The search covers 11 crystals of two elements. Target: a mean nearest-neighbour distance of 2.265 Å, within 0.040 Å. Each candidate is calculated in turn, with LDA in VASP.

Below, each candidate appears with its known mean atomic mass.

| candidate | structure | mean atomic mass (u) |
|---|---|---|
| Si3N4 | I-43d | 20.04 |
| HfSi2 | Cmcm | 78.22 |
| SrSi6 | Cmcm | 36.59 |
| Co3Pd4 | C2/m | 86.07 |
| SiC7 | P-43m | 14.02 |
| BaSi2 | P-3m1 | 64.50 |
| AlMo3 | Pm-3n | 78.71 |
| Rb2Te | P6_3/mmc | 99.51 |
| NiAs2 | C2/c | 69.51 |
| HfP | NiAs type | 104.73 |
| TiSi | rock salt | 37.98 |

Among crystals of two elements, a higher mean atomic mass mostly goes with a larger mean nearest-neighbour distance. Earlier results show this. The choice of candidate follows it. First up: Co3Pd4, with a calculated mean nearest-neighbour distance of 2.498 Å. The value lies above the target. A candidate with a lower mean atomic mass is needed. NiAs2, at 69.51 u, gives 2.266 Å. This is the crystal that was looked for. The search took two runs.